**The pressure at which GeSiC2 (P-6m2) reaches the mean nearest-neighbour distance I was after**

My question here is simple: what pressure brings the mean nearest-neighbour distance of GeSiC2 (P-6m2) to 1.8394 Å, give or take 0.0009 Å? To find out, I ran optB88-vdW calculations in SIESTA. Only the following settings could be computed: 0, 2, 4, 6 and 8 GPa.

At 4 GPa, the result is 1.8369 Å. So far the value was too low. It is well established that pressure usually brings the atoms closer together, so the next setting to try was 2 GPa, and it gave 1.8416 Å. So the target of 1.8394 Å cannot be hit with the settings on offer. It lies between the results for the neighbours 2 GPa and 4 GPa, neither within the tolerance. The best of the two is 2 GPa, with 1.8416 Å. If the value changed in a straight line between them, it would reach the target at about 2.9 GPa.